At which biaxial strain in the (0001) plane does the strain normal to the plane of Si3N4 (P31c) reach -1.37 %, within 0.10 %? Calculations with SevenNet-0+D3(BJ) in SevenNet 0.13.0 can answer this. Runs were possible at a fixed set of settings only. These were -2.4, -1.2, +1.2 and +2.4 %.

The first run is at -1.2 %. It gives 0.76 %. It is known that a crystal that is stretched in a plane usually gets thinner across it. With the value too high, the search turns to +1.2 %. The result there is -0.70 %. Draw a straight line through the last two points. It reaches the target near +2.3 %. At +2.4 %, the nearest option, the result is -1.32 %. The value is within the tolerance. No further runs are needed.